**Screening of films that contain oxygen for a given electron affinity**

Among 10 films that contain oxygen, we seek one with an electron affinity of 4.246 eV within 0.200 eV. The calculations use r2SCAN as implemented in VASP 6.6.1, one candidate at a time. The geometries come from an earlier relaxation with LDA. Earlier calculations give the band gap of each candidate, as listed below.

| candidate | crystal structure | film | band gap (eV) |
|---|---|---|---|
| Si6SbN5O3(110) | – | 14 Å, Sb at the surface | 0.8 |
| AlGaO3(11-20) | R3c | 9.7 Å | 3.0 |
| V2O5(010) | Pmmn | 5.8 Å | 1.3 |
| LaTaO4(001) | P2_1/c | 7.6 Å | 4.5 |
| BaSrSnO4(001) | – | 13 Å, Sr at the surface | 3.5 |
| MgSnO3(0001) | R-3 | 18.6 Å | 3.7 |
| BaSnPbO4(001) | – | 13 Å, Pb at the surface | 2.8 |
| TiSnO4(100) | I-4m2 | 3.8 Å | 3.6 |
| SnO2(100) | I4_1/amd | 4.0 Å | 2.4 |
| TiO2(110) | P4_2/mnm | 12.9 Å | 2.5 |

The choice of candidates follows a trend in earlier results for films that contain oxygen. There, a larger band gap mostly comes with a smaller electron affinity.

Our first candidate, SnO2(100), yields 5.259 eV. The value lies above the target, so we move to a larger band gap. AlGaO3(11-20) has 3.0 eV and gives 4.363 eV. AlGaO3(11-20) gives 4.363 eV. This satisfies the target of 4.246 eV.